Looking through crystals of four elements for the right elastic constant C33

The search ran over 10 crystals of four elements, looking for an elastic constant C33 of 280.4 GPa within 20.0 GPa. Candidates were calculated one after another with PET-OMAD-S in UPET. The table below gave the formation energy for every candidate, taken from earlier calculations.

```
candidate    structure  formation energy (eV/atom)
Ti2VCN2          P-3m1                     -1.3869
GaAg2BSe4          I-4                     -0.2381
ZrNb3Al2C2        P3m1                     -0.6130
TaVMoP3            P-6                     -0.9134
Al2InP2N          P3m1                     -0.4269
YSc2Al3N6         P3m1                     -1.5617
ZnHgSiS4           I-4                     -0.5662
Ta2V2CN3         P-6m2                     -0.9999
Ga6Sb2AsP3        P3m1                     -0.2399
Ga2In4Sb3P3       P3m1                     -0.1343
```

Earlier results for crystals of four elements showed that those with a higher formation energy mostly had a lower elastic constant C33. We used that to guide the choice.

First up was ZnHgSiS4. Its elastic constant C33 was 48.0 GPa. Since the result was below the target, we moved to a lower formation energy and took Ti2VCN2 (-1.3869 eV/atom), which gave 454.5 GPa. The linear estimate from the last two results gave a formation energy of about -1.0354 eV/atom for the target. Nearest among the rest was Ta2V2CN3, at -0.9999 eV/atom, with a result of 474.6 GPa. This time the rule of thumb failed. Ta2V2CN3 took us further from the target, so the formation energy was not all that counted. We kept going. To bring the value down, the next pick had a higher formation energy. It was ZrNb3Al2C2, whose formation energy was -0.6130 eV/atom, and the result was 271.4 GPa. That result met the target, and we were done after four runs.